This search varies the pressure for MnGa (P4/mmm). The target is a minimum optical phonon frequency of 182.41 cm⁻¹, give or take 1.00 cm⁻¹. The calculations use r2SCAN in VASP 6.6.1. Calculations can be done for 0, 3, 6 and 9 GPa and for no other setting.

At 6 GPa, the first run yields 203.64 cm⁻¹. Too high so far. To find the direction, we try 0 GPa. The result is 182.76 cm⁻¹. This result meets the target. The search stops after two runs.